Matching a wanted mean nearest-neighbour distance in Si3Sn (P3m1) by changing the biaxial strain in the (0001) plane

For Si3Sn (P3m1), I look for the biaxial strain in the (0001) plane at which the mean nearest-neighbour distance comes to 2.4357 Å, within 0.0010 Å, using GFN1-xTB in tblite 0.8.0. The available runs cover -1.6, -0.8, 0, +0.8 and +1.6 %, with nothing in between.

The first run, at 0 %, gives 2.4418 Å.

At this point the result is too high, and stretching a crystal usually moves its atoms apart. That points to -0.8 %, and the run there gives 2.4354 Å. This meets the target 2.4357 Å within the tolerance, so no further runs are needed.